**Identification of a crystal with a given transverse speed of sound from among crystals that contain germanium**

From 8 crystals that contain germanium, a crystal is to be identified whose transverse speed of sound is 3.245 km/s, within 0.060 km/s. The transverse speed of sound is obtained one candidate at a time from vdW-DF-C09 calculations in SIESTA. The table below lists the mean nearest-neighbour distance of each candidate, as obtained in earlier calculations.

```
candidate              mean nearest-neighbour distance (Å)
Ge3Te2Se (P3m1)                                      2.822
SiGe (zinc blende)                                   2.422
LiGaGe (half-Heusler)                                2.603
GePb3C2 (Imm2)                                       2.406
Si2GeSn (P-4m2)                                      2.493
ScZnGe (P-62m)                                       2.624
MgGeN2 (R-3m)                                        2.103
Ge3C (P3m1)                                          2.145
```

The choice is guided by earlier results for crystals that contain germanium: where the mean nearest-neighbour distance is larger, the transverse speed of sound mostly takes a smaller value.

1. The first candidate is SiGe, whose transverse speed of sound comes out as 3.822 km/s.
2. Since the value is too high, a candidate with a larger mean nearest-neighbour distance is chosen, namely LiGaGe (2.603 Å). The calculation gives 2.888 km/s.
3. The last two results suggest, by a linear estimate, a mean nearest-neighbour distance of about 2.534 Å. Si2GeSn is closest among those left, at 2.493 Å. It yields 3.229 km/s.

As this agrees with the target value of 3.245 km/s within the tolerance, this crystal is the one sought.